Target for ReMoO6 (P4/mmm): a density of 5.671 g/cm³, within 0.010 g/cm³. I change the strain along [100] under uniaxial stress and calculate each setting with MACE-MPA-0 in MACE. Runs are possible at -2, -1, 0, +1 and +2 % and at no other setting.

Starting at 0 %, I get 5.626 g/cm³. So far the result is too low. I know that stretching a crystal usually lowers its density, so the next setting to try was -2 %. It gave 5.725 g/cm³. By a straight line through the last two results, the target lies at about -0.9 %. I ran the nearest setting, -1 %, and got 5.675 g/cm³. That matches 5.671 g/cm³ within tolerance. Done.